### Finding a crystal with a chosen surface energy among films with (10-10) faces

We search 10 films with (10-10) faces for a surface energy of 0.848 J/m², allowing 0.080 J/m² either way. One candidate at a time, the surface energy is calculated with PBEsol in VASP 6.6.1. From earlier calculations, we already know the mean nearest-neighbour distance of each candidate. The table below lists these values.

```
candidate	crystal structure	film	mean nearest-neighbour distance (Å)
CsC8(10-10)	P6/mmm	17.2 Å	1.6220
RhTe2(10-10)	CdI2 type	16.9 Å	2.5963
ZrRuP(10-10)	P-62m	16.7 Å	2.5108
Cr3NiSb4(10-10)	P-3m1	6.8 Å	2.6040
CrFeSb2(10-10)	P-3m1	13.6 Å	2.5644
CuBi(10-10)	NiAs type	11.3 Å	2.6273
PdBi(10-10)	NiAs type	11.1 Å	2.7885
TaMoN2(10-10)	P-3m1	5.0 Å	2.1082
ZnNiTe2(10-10)	P-3m1	11.0 Å	2.6184
InAs(10-10)	wurtzite	7.5 Å	2.5974
```

We can use what earlier results tell us about films with (10-10) faces. In these, the ones with a larger mean nearest-neighbour distance mostly have a lower surface energy, and this steers the search. Our first calculation is for CsC8(10-10), with a result of 2.573 J/m². The value lies above the target, so we turn to ZrRuP(10-10), whose mean nearest-neighbour distance of 2.5108 Å is larger. It comes out at 2.589 J/m². ZrRuP(10-10) did not behave as the rule of thumb suggested: its result moved away from the target. So the mean nearest-neighbour distance is not the whole story, and we keep searching. We are too high, which points to a crystal with a larger mean nearest-neighbour distance. With 2.7885 Å, PdBi(10-10) fits, and it gives 0.803 J/m². With that, this crystal meets the target of 0.848 J/m², and no further candidates need checking.